We sought which of 12 crystals that contain cadmium has a density of 7.496 g/cm³, within 0.200 g/cm³, calculating the density one candidate at a time with PBE in the unnamed code. The following table lists the mean atomic mass, already known, for each of the candidates.

| candidate | mean atomic mass (u) |
|---|---|
| Be2CdS (Fmmm) | 40.62 |
| Cd3O (R-3m) | 88.31 |
| MgCd3O (Pm-3m) | 75.51 |
| Zn2CdSe3 (P6/mmm) | 80.01 |
| GaCd (CsCl type) | 91.07 |
| CdSb3O (P4/mmm) | 98.74 |
| Cd2HgSe3 (P3m1) | 110.39 |
| Cd3Fe (Cu3Au type) | 98.27 |
| CdS (Fdd2) | 72.23 |
| Be3CdTe4 (I-42m) | 81.23 |
| CdS (I-43m) | 72.23 |
| MgCdS4 (P4/mmm) | 44.16 |

Since earlier results for crystals that contain cadmium show that a higher mean atomic mass mostly goes with a higher density, the candidates are chosen with this in mind. For the first candidate, MgCd3O, the calculation gives 6.034 g/cm³. Since the result falls short of the target, we moved to a higher mean atomic mass and calculated Cd3Fe (98.27 u), obtaining 8.721 g/cm³. On a linear estimate, the target should be met at a mean atomic mass near 87.89 u. Cd3O, with a mean atomic mass of 88.31 u, is the nearest of the remaining crystals and gives 7.470 g/cm³. With 7.470 g/cm³, Cd3O meets the target of 7.496 g/cm³, after three runs.